Matching a target band gap within a set of crystals of space group P-3m1

This search examines 8 crystals of space group P-3m1 for a band gap of 2.067 eV, with a tolerance of 0.200 eV. Each candidate is calculated individually with PBEsol+D3(BJ), using GPAW 26.7.0. The calculations were performed on structures that had been relaxed with r2SCAN beforehand.

As a basis for the selection, the table lists the previously known mean atomic mass of each candidate.

```
candidate,mean atomic mass (u)
SrZn2P2,56.1
SrZn2N2,49.3
Cs3BrCl2,91.6
SrZn2As2,73.6
Cd3P2,79.8
SrZn2Sb2,92.4
Cs3P2Cl9,55.7
K2BaMgP2O8,30.7
```

For crystals of space group P-3m1, earlier results indicate that the band gap is mostly smaller where the mean atomic mass is higher. This trend is used to choose the next candidate. For SrZn2Sb2, the first candidate, the band gap comes out as 0.000 eV. As the result falls short of the target, the next candidate should have a lower mean atomic mass. Cd3P2, at 79.8 u, is chosen and yields 0.000 eV. Since the result is too low, the search moves to a lower mean atomic mass. The candidate Cs3P2Cl9, whose mean atomic mass is 55.7 u, gives 2.100 eV. Accordingly, this is the crystal sought, and the search is concluded.